At which thickness of a film with (11-20) faces does the surface energy of Si3C (R3m) reach 0.87 J/m², within 0.01 J/m²? Calculations with PET-OMat-S in UPET 0.3.1 answer this. Each run must use one of the following settings: 4.9, 6.6, 8.2 and 9.9 Å.

Run 1 at 9.9 Å: 0.79 J/m². Result of the first run, at the edge of the range: too low. The search therefore moves to the only side left and runs 6.6 Å, obtaining 0.92 J/m². The target lies between the results at 6.6 Å and 9.9 Å, so the next run is at 8.2 Å, between them. It gives 0.87 J/m². That is close enough to 0.87 J/m², and no further runs are made.

Each run from this workflow appears below, in the sequence in which it was made.

| thickness (Å) | surface energy (J/m²) |
|---|---|
| 9.9 | 0.79 |
| 6.6 | 0.92 |
| 8.2 | 0.87 |